For BaSrHf2O6 (P4/mmm), the biaxial strain in the (001) plane that gives a density of 7.43 g/cm³, within 0.03 g/cm³, is sought here with PET-OMat-S in UPET 0.3.1. Calculations can be carried out only at the following settings: -1.5, 0, +1.5 and +3 %.

The first run, at 0 %, gives 7.77 g/cm³. Physically, stretching a crystal usually lowers its density. The value so far being too high, the next run uses +3 % and produces 7.42 g/cm³. This is within the tolerance of the target, and the search ends. For exactly 7.43 g/cm³, interpolation between runs gives about +2.91 %.